Goal: find the strain along [010] under uniaxial stress at which the band gap of Ta2O5 (Cmmm) reaches 3.867 eV, within 0.007 eV. Calculations with HSE06@PBE in GPAW answer this. These calculations use structures previously relaxed with PBE. The settings open to us are limited to -2, -1, 0, +1 and +2 %.

The first run, at 0 %, gives 3.940 eV. That is too high, and one run does not show which way to go, so a second run is made at +1 %. It gives 3.977 eV.

Following a straight line through the last two runs, about −2.0 % should hit the target. At −2 %, the nearest setting available, the result is 3.865 eV. The search ends with this run, as the result lies within the tolerance.